# Finding the pressure that gives W3MoS8 (P-6m2) a target minimum direct gap

The task is to find the pressure at which W3MoS8 (P-6m2) has a minimum direct gap of 1.63 eV, to within 0.01 eV. The calculations use PBE+D3(BJ) in VASP 6.6.1. Keep in mind that runs are possible only at 0, 1.5, 3 and 6 GPa.

We start at 0 GPa and obtain 1.50 eV. With the first run at one end of the range giving too low a value, the search can only continue toward the other end. The next step is 3 GPa, which yields 1.56 eV.

The linear estimate from the two latest results is about 6.5 GPa. The closest setting to that is 6 GPa, which gives 1.62 eV. With this, we are within the tolerance of the target, and no further runs are needed.